Band gap of Al4AsP3 (Cm) as a function of strain along [010] under uniaxial stress

The question is which strain along [010] under uniaxial stress brings the band gap of Al4AsP3 (Cm) to 1.80 eV, within 0.02 eV. It is answered with HSE06@PBE in GPAW 26.7.0. Before these calculations, all structures had been relaxed with r2SCAN. The data set covers -3.6, -2.4, -1.2 and 0 % and no other settings.

At 0 %, the first run gives 2.16 eV.
The first result, from an end setting, was too high. Settings on one side are all that is left. We try -2.4 % next. The result is 1.93 eV.
A linear estimate from the last two runs gives about -3.8 %. We run at the nearest setting, -3.6 %, and get 1.79 eV.
This is within the tolerance. The search ends here.